Locating a crystal with a given ionisation energy among films with (11-20) faces

Among 9 films with (11-20) faces, which one has an ionisation energy of 5.017 eV, to within 0.040 eV? Each candidate is calculated in turn with PBE, using VASP 6.6.1. From previous calculations we already know the band gap of each candidate. These values are collected in the following table.

| candidate | crystal structure | film | band gap (eV) |
|---|---|---|---|
| AlN(11-20) | – | 11 Å, Al at the surface | 2.94 |
| LiAlO2(11-20) | R-3m | 5.7 Å | 3.50 |
| ZnS(11-20) | R3m | 7.7 Å | 2.54 |
| LiGaAsI(11-20) | R3m | 10.4 Å | 1.04 |
| ScGaIn2N4(11-20) | – | 7 Å, Ga at the surface | 1.28 |
| Si2GeSn(11-20) | R3m | 4.1 Å, H-capped | 1.94 |
| MgHg4S5(11-20) | R3m | 6.3 Å | 1.16 |
| Al2InP2N(11-20) | P3m1 | 3.7 Å | 2.10 |
| Mg3ZnO4(11-20) | P3m1 | 8.2 Å | 2.25 |

Among films with (11-20) faces, a larger band gap has mostly gone with a higher ionisation energy in earlier results. This helps us decide which candidate to try. We start with Al2InP2N(11-20). Its ionisation energy is calculated to be 5.738 eV. The value lies above the target, and the next choice is therefore LiGaAsI(11-20), with a smaller band gap of 1.04 eV. Its result is 5.008 eV. This is the crystal we were looking for, so the search stops here.